The task is to find, among 9 crystals of space group R-3m, one with a volume per atom of 28.18 Å³, within 0.60 Å³. Candidates are calculated one by one with PBE in VASP. For guidance, here is the known mean atomic mass of each candidate:

| candidate | mean atomic mass (u) |
|---|---|
| Tm2Fe17C3 | 60.1 |
| Lu5Mn6Co13 | 82.1 |
| Sm2V17C3 | 54.7 |
| Dy2Cr15Si2 | 61.1 |
| Sc2Ni3S2 | 47.2 |
| TaVSi2 | 72.0 |
| Zn7Te6Se | 93.0 |
| Pb5Se3S2 | 133.7 |
| Tb2Cr15Ir2 | 78.0 |

Earlier results for crystals of space group R-3m show that a higher mean atomic mass mostly goes with a larger volume per atom. This guides the choice among these candidates.

1. Sm2V17C3 is calculated first and gives 14.42 Å³.
2. This is too low. The next candidate should have a higher mean atomic mass. Zn7Te6Se, at 93.0 u, gives 23.33 Å³.
3. The result is below the target, so we pick a crystal with a higher mean atomic mass. This is Pb5Se3S2, with 133.7 u. It yields 28.82 Å³.

The range from 93.0 u to 133.7 u is where the wanted mean atomic mass should lie. That range follows from the results so far and the rule that guided the search. It contains no untried candidate. The closest result was 28.82 Å³, for Pb5Se3S2. The search ends here without a match.